At which biaxial strain in the (001) plane does the volume per atom of WO3 (P2_1/c) reach 14.077 Å³, within 0.030 Å³? This is determined by calculations with PBE in SIESTA. No settings other than -1.6, -0.8, 0, +0.8 and +1.6 % were considered in the calculations.

The search is started at 0 %, where 13.745 Å³ is obtained. The next run used +0.8 %, which gave 13.925 Å³. This setting was chosen on the side indicated by physics, since stretching a crystal usually gives it more volume and the preceding value was too low. A linear estimate through the last two results gives about +1.48 %. The closest available setting, +1.6 %, is used next and yields 14.074 Å³. This value lies within the tolerance, so the search was concluded after three runs.